This part concerns Ga2O3 (R-3c). Using PBEsol calculations in VASP, I search for the share of Ga replaced by Al at which its band gap is 6.155 eV, give or take 0.200 eV. My runs are restricted to 0, 25, 50, 75 and 100 %.

At 0 % I get 2.669 eV. First run: extreme setting, value too low. Remaining settings lie on one side. Run at 25 % gives 3.296 eV. The last step went the right way but not far enough, so I moved on to 50 %, which gives 3.873 eV. The result is still short of the target, so I went further, to 75 %. The result there is 4.772 eV. I kept going in the same direction, to 100 %, since the last step was not large enough. This gave 6.035 eV. That is close enough to the target of 6.155 eV, and the search ends here.